To find the biaxial strain in the (001) plane at which Y2AlGa2InN6 (P1) attains a mean nearest-neighbour distance of 1.9994 Å, within 0.0009 Å, we performed a series of PET-MAD-S 1.6+D3(BJ) calculations with UPET 0.3.1. Since runs are possible only at -0.8, 0, +0.8 and +1.6 %, the answer is restricted to these values.

Starting at 0 %, we obtain 1.9873 Å.

It is known that stretching a crystal usually moves its atoms apart. As the current result was too low, this pointed to +1.6 % as the next setting, and the run there gave 1.9995 Å. This value lies within the tolerance, so the search was complete after two runs.